Target density: a search through crystals of space group P-3m1 that contain sulfur

Among 8 crystals of space group P-3m1 that contain sulfur, one with a density of 4.25 g/cm³ is sought. The tolerance is 0.09 g/cm³. Calculations use CHGNet 0.3.0+D3(BJ) in the chgnet package and cover one candidate per run.

The following table gives each candidate with its mean atomic mass, known beforehand.

```
candidate  mean atomic mass (u)
In2SeS                     85.2
ZrHf2S6                    71.2
Al2SeS                     41.2
Ga2SeS                     62.6
Hf2Se3S                   104.3
WMoS4                      68.0
MoSeS                      69.0
GaInS2                     62.2
```

Guide for the search: earlier results for crystals of space group P-3m1 that contain sulfur. In these, the density is mostly higher where the mean atomic mass is higher.

Ga2SeS is calculated first. It gives 4.66 g/cm³. The value lies above the target. So the next candidate should have a lower mean atomic mass. GaInS2 is chosen, at 62.2 u. Its result is 4.43 g/cm³. The last result is too high. A crystal with a lower mean atomic mass is next. This is Al2SeS, with a mean atomic mass of 41.2 u. It gives 3.15 g/cm³. Outcome: no crystal found. Range expected for the mean atomic mass: 41.2 u to 62.2 u. This range follows from the results so far and the search rule. No untried candidate lies within it. Closest result: 4.43 g/cm³, obtained for GaInS2. Runs made in total: three runs.